Our task is to find, among 14 crystals that contain bismuth, a crystal with a maximum atomic spin moment of 3.45 μB, within 0.10 μB. Each candidate gets its own PBEsol calculation in Quantum ESPRESSO.

Earlier calculations already give the mean nearest-neighbour distance of each candidate, so we list them here.

```json
[
  {"candidate": "VPb2BiO6 (P4/mmm)", "mean nearest-neighbour distance (Å)": 2.117},
  {"candidate": "Na2Mn2BiAs (P4mm)", "mean nearest-neighbour distance (Å)": 2.771},
  {"candidate": "SrFe2Bi2 (I4/mmm)", "mean nearest-neighbour distance (Å)": 2.831},
  {"candidate": "AlRuBi2O6 (R-3)", "mean nearest-neighbour distance (Å)": 2.020},
  {"candidate": "Sr2FeBiO6 (Fm-3m)", "mean nearest-neighbour distance (Å)": 2.093},
  {"candidate": "LiCr4BiO8 (I-4m2)", "mean nearest-neighbour distance (Å)": 2.007},
  {"candidate": "TiRu2BiO6 (R3)", "mean nearest-neighbour distance (Å)": 2.005},
  {"candidate": "MnBi (NiAs type)", "mean nearest-neighbour distance (Å)": 2.824},
  {"candidate": "La2FeBiO6 (R-3)", "mean nearest-neighbour distance (Å)": 2.123},
  {"candidate": "ScFeBi2O6 (R3)", "mean nearest-neighbour distance (Å)": 2.059},
  {"candidate": "ScFeBiSbO6 (R3)", "mean nearest-neighbour distance (Å)": 2.025},
  {"candidate": "ScTiAlBiO6 (R3)", "mean nearest-neighbour distance (Å)": 1.979},
  {"candidate": "Ti2AlBiO6 (R3)", "mean nearest-neighbour distance (Å)": 1.973},
  {"candidate": "Mg2VBiN4 (I-4m2)", "mean nearest-neighbour distance (Å)": 2.151}
]
```

If we look at earlier results for crystals that contain bismuth, a larger mean nearest-neighbour distance mostly comes with a larger maximum atomic spin moment. We choose the next candidate with that in mind.

First up is VPb2BiO6. It comes out at 0.70 μB.

The result is below the target, so we go for a larger mean nearest-neighbour distance. With MnBi, at 2.824 Å, we get 3.49 μB.

That matches what we want, so this crystal is our answer.